## Finding the biaxial strain in the (100) plane that gives Al2Cu (I4/mcm) a wanted mean nearest-neighbour distance

We want the mean nearest-neighbour distance of Al2Cu (I4/mcm) to come to 2.499 Å, within 0.004 Å, by changing the biaxial strain in the (100) plane. Calculations with PBEsol in the unnamed code show when it does. Only the settings -2.4, -1.2, 0, +1.2 and +2.4 % are available for runs.

The search begins at 0 %, which gives 2.509 Å.

The value is too high. Since stretching a crystal usually moves its atoms apart, the next setting to try is -1.2 %, which gives 2.491 Å. No setting hits the target. The neighbours -1.2 % and 0 % give results on either side of 2.499 Å, but neither is within the tolerance. The closer one is -1.2 %, with 2.491 Å. A straight line between the two reaches 2.499 Å at about -0.7 %.